Finding the strain along [001] under uniaxial stress that gives SrCuO2 (Cmcm) a chosen volume per atom

At which strain along [001] under uniaxial stress does the volume per atom of SrCuO2 (Cmcm) reach 13.916 Å³, within 0.010 Å³? Calculations with WC in SIESTA 5.4.2 answer this. Calculations are available only at -3.6, -2.4, -1.2 and 0 %.

The first result, at 0 %, is 14.150 Å³. So far the result is too high, and stretching a crystal usually gives it more volume. The search therefore continues with -1.2 %, giving 14.065 Å³. A straight line through the last two runs reaches the target at about -3.3 %. The nearest available setting, -3.6 %, gives 13.912 Å³. That lies close enough to the target of 13.916 Å³, and the search stops here.